# Finding a crystal with a chosen longitudinal speed of sound among crystals of space group P4/mmm

Search over 12 crystals of space group P4/mmm for a longitudinal speed of sound of 4.73 km/s, within 0.20 km/s. One PBEsol calculation per candidate, run in the unnamed code. The candidates and their volumes per atom, as found in earlier calculations, are as follows.

| candidate | volume per atom (Å³) |
|---|---|
| NbAl2Ir | 15.040 |
| Ca3MnO4 | 12.832 |
| Ba2TiPbO6 | 14.073 |
| In6Rh | 23.373 |
| PdRuSi2 | 13.065 |
| KSrTi2O6 | 11.877 |
| Co2NiSn | 12.408 |
| NbVC2 | 10.010 |
| Zr4AgAu | 20.541 |
| NbAlMo2 | 15.779 |
| Ti2AlW | 15.760 |
| TaCo2Ru | 12.530 |

Among crystals of space group P4/mmm, a larger volume per atom has mostly gone with a lower longitudinal speed of sound in earlier results. The search uses this to pick candidates. The first candidate is NbVC2. Its longitudinal speed of sound comes out as 9.32 km/s. The result is too high. Moving to a larger volume per atom, Zr4AgAu at 20.541 Å³ gives 4.47 km/s. Below target. Next is NbAlMo2, with a smaller volume per atom of 15.779 Å³: 6.13 km/s. The search ended without a match. Based on the results so far and the search rule, the wanted crystal should have a volume per atom between 15.779 Å³ and 20.541 Å³, but none of the untried candidates falls in that range. The closest result was that of Zr4AgAu, at 4.47 km/s.